This entry documents a search among 14 crystals that contain lanthanum for a maximum zone-centre phonon frequency without LO shift of 203.69 cm⁻¹ (tolerance 30.00 cm⁻¹), evaluating candidates individually with PBEsol in VASP.

The candidates and their known mean atomic mass are as follows.

```
candidate                  mean atomic mass (u)
La3Sn (Cu3Au type)                       133.86
LaNi2B2C (I4/mmm)                         48.32
SrLaGaO4 (I4mm)                           51.46
KLaZr2O6 (P4/mmm)                         45.64
Ba2LaNbO6 (C2/m)                          60.25
LaAlO3 (cubic perovskite)                 42.78
LaAl2InO6 (R32)                           40.37
LaPt (Cmcm)                              167.00
La3YN (Pm-3m)                            103.93
LaZnAgAs2 (P3m1)                          92.40
La2ScAlO6 (R-3)                           44.58
LaAlO3 (I4/mcm)                           42.78
LaGaO3 (R-3c)                             51.33
K2LaLuTe4 (C2/m)                         112.81
```

The search draws on a tendency seen in earlier results for crystals that contain lanthanum, where those with a higher mean atomic mass mostly have a lower maximum zone-centre phonon frequency without LO shift. For LaAl2InO6, the first crystal calculated, the maximum zone-centre phonon frequency without LO shift is 744.93 cm⁻¹. To bring the result down, a crystal with a higher mean atomic mass is chosen, namely La3YN at 103.93 u, and it yields 232.91 cm⁻¹. This crystal is the one that was sought, and the search ends here.